The band gap of HfO2 (P4_2/nmc) should come to 4.74 eV, give or take 0.01 eV. We vary the strain along [110] under uniaxial stress and compute the band gap with PBEsol in CP2K 2026.2. Calculations exist for -1, 0, +1 and +2 % and for no other settings.

The first run, at +2 %, gives 4.50 eV. The first run used an end setting and gave a value that was too low. Only settings on one side remain. The next is +1 %, which gives 4.62 eV. The linear estimate is about 0.0 %. We use 0 %, the nearest setting, and obtain 4.72 eV. Still short of the target. We go on to -1 %, which gives 4.74 eV. The result meets the tolerance. We stop here.

Below is the full list of runs, in the order they were made.

| strain (%) | band gap (eV) |
|---|---|
| 2 | 4.50 |
| 1 | 4.62 |
| 0 | 4.72 |
| -1 | 4.74 |